Target: a density of states near the Fermi level of 1.281 states/eV per atom for Rb2WCl6 (Fm-3m), within 0.009 states/eV per atom. Variable: pressure. Method: PBE in CP2K. The available settings are limited to 0, 0.5, 1, 1.5 and 2 GPa.

At 1 GPa the result is 1.231 states/eV per atom. This is below the target. To find which way to go, a second run follows at 0.5 GPa. It gives 1.278 states/eV per atom. The target is 1.281 states/eV per atom, and this result is within tolerance. The search ends after two runs.